Search over share of In replaced by Sc for a target band gap in MgAlInO4 (R3m)

At which share of In replaced by Sc does the band gap of MgAlInO4 (R3m) come to 4.255 eV, within 0.090 eV? Calculations with LDA in CP2K are used to answer this. Structures used here come from an earlier relaxation with r2SCAN. The available settings were limited to 0, 33.3, 66.7 and 100 %.

Starting at 0 %, the calculation gives 2.503 eV. Starting at the edge of the range produced a result that was too low. The search therefore continues on the one remaining side with 33.3 %, for which the calculation gives 2.945 eV. That step was in the right direction yet too small. Going further, to 66.7 %, gives 3.564 eV. Further along in the same direction, the run at 100 % gives 4.254 eV. This is within the tolerance, and the search ends after four runs.